The aim is to find which of 11 crystals that contain nickel has a mean nearest-neighbour distance of 1.934 Å, within 0.020 Å. The mean nearest-neighbour distance is calculated with MACE-MPA-0 in MACE, one candidate at a time. The mean atomic mass is already known for each candidate and is listed in the following table.

| candidate | mean atomic mass (u) |
|---|---|
| Ni4SiGeO8 (F-43m) | 33.11 |
| HfNiGe2 (Pmn2_1) | 95.61 |
| Mg3Ni3P4 (P-43m) | 37.29 |
| NiSi2 (I4/mmm) | 38.29 |
| FeNiB2 (P2/c) | 34.04 |
| Fe3Ni2 (R-3m) | 56.98 |
| CeNi2As2 (I4/mmm) | 81.47 |
| HfTiNi2Si2 (P-4m2) | 66.65 |
| TiZn2Ni (Heusler) | 59.33 |
| CoNi3Si8 (P4/mmm) | 38.31 |
| Ni2Pd2SiGe3 (Pm) | 72.03 |

Among crystals that contain nickel, a higher mean atomic mass has mostly gone together with a larger mean nearest-neighbour distance in earlier results, and the search uses this as a guide.

1. The search starts with CeNi2As2. Its calculated mean nearest-neighbour distance is 2.522 Å.
2. As the result exceeds the target, we turn to a crystal with a lower mean atomic mass, namely Ni4SiGeO8 (33.11 u), which yields 1.832 Å.
3. A straight line through the last two results puts the target at a mean atomic mass of about 40.26 u. Of the crystals left, CoNi3Si8 comes nearest (38.31 u), and it gives 2.333 Å.
4. A straight line through the last two results puts the target at a mean atomic mass of about 34.17 u. Of the candidates left, FeNiB2 (34.04 u) comes nearest, and it gave 1.943 Å.

This is the crystal the search was looking for, so no further candidates need to be checked.